# Search for the shear strain between [001] and [110] that gives SiC (zinc blende) the wanted minimum direct gap

Using Quantum ESPRESSO with PBE+D2, a series of runs for SiC (zinc blende) was made to locate the shear strain between [001] and [110] that gives a minimum direct gap of 4.49 eV to within 0.02 eV. At 0, +1.8, +3.6 and +5.4 %, and at no other setting, runs could be performed.

At +3.6 %, the initial value is 4.29 eV.

A second run at +1.8 % is needed, since the first value lies below the target and says nothing about the direction. It returns 4.44 eV.

The last step went in the right direction but not far enough, so the next run is at 0 %, which gives 4.56 eV.

Between the adjacent settings 0 % and +1.8 % the results enclose 4.49 eV without either lying within the tolerance. A linear estimate between them gives about +1.0 %. The closest of the computed results is 4.44 eV, obtained for +1.8 %.

All runs described above are listed below in the order in which they were made.

<table>
<tr><th>strain (%)</th><th>minimum direct gap (eV)</th></tr>
<tr><td>3.6</td><td>4.29</td></tr>
<tr><td>1.8</td><td>4.44</td></tr>
<tr><td>0</td><td>4.56</td></tr>
</table>